### Search among crystals of three elements for a given density

The question is which of 13 crystals of three elements reaches a density of 9.39 g/cm³, within 0.30 g/cm³. Each candidate is calculated in turn, with r2SCAN+rVV10 in the unnamed plane-wave code. The mean atomic mass is already known for each candidate:

| candidate | structure | mean atomic mass (u) |
|---|---|---|
| HfTiSi | P-62m | 84.81 |
| Ta2Al3Ir | P6_3/mmc | 105.84 |
| YPO4 | I4_1/amd | 30.65 |
| AlGa4Co5 | P4/mmm | 60.05 |
| ZrNbF6 | Fm-3m | 37.26 |
| Bi2TeSe | P3m1 | 156.13 |
| NiAgSn | I4/mmm | 95.09 |
| Pb3TeS2 | Cmcm | 135.55 |
| K2CuCl4 | P4/mmm | 40.51 |
| ZnSn3O4 | I4mm | 60.69 |
| ZrTi3O8 | C222 | 30.23 |
| GaRh5P | P4/mmm | 87.89 |
| Ir3WO8 | Immm | 74.04 |

For crystals of three elements, earlier results link mean atomic mass and density. A higher mean atomic mass mostly comes with a higher density. The choice below follows this. The first candidate, ZrTi3O8, gives 4.17 g/cm³. Too low. So the next candidate has a higher mean atomic mass. This is Ta2Al3Ir, at 105.84 u. Result: 11.60 g/cm³. A linear estimate places the target near a mean atomic mass of 83.35 u. The next candidate is HfTiSi (84.81 u), the closest of those remaining, with a result of 8.29 g/cm³. A straight line through the last two results puts the target at a mean atomic mass of about 91.80 u. Of the candidates left, NiAgSn comes nearest with 95.09 u, and it gives 9.19 g/cm³. This is the crystal we were looking for. No further candidate is needed.